A search over the pressure for the shortest interatomic distance of Cu3N (Pm-3m)

This section determines the pressure for which Cu3N (Pm-3m) attains a shortest interatomic distance of 1.853 Å, to within 0.002 Å, using LDA calculations in the unnamed code. For this question, the available settings are -2, -1, 0, 0.9, 2.1, 4.5, 9, 15, 22.5 and 30 GPa. Runs at any setting in between cannot be made.

The first calculation, at 0 GPa, gives 1.861 Å.
Pressure usually brings the atoms closer together, as is known from physics. With the current value too high, this fixes the side on which the next setting lies, and 0.9 GPa was therefore run. Its result was 1.857 Å.
The last two runs define a straight line that crosses the target at about 1.80 GPa. Of the available settings, 2.1 GPa is closest, and it yields 1.852 Å.
This is close enough to the target to end the search, which took three runs in total.

The runs discussed so far are summarised in the table below, which keeps the order in which they were performed.

```
pressure (GPa),shortest distance (Å)
0,1.861
0.9,1.857
2.1,1.852
```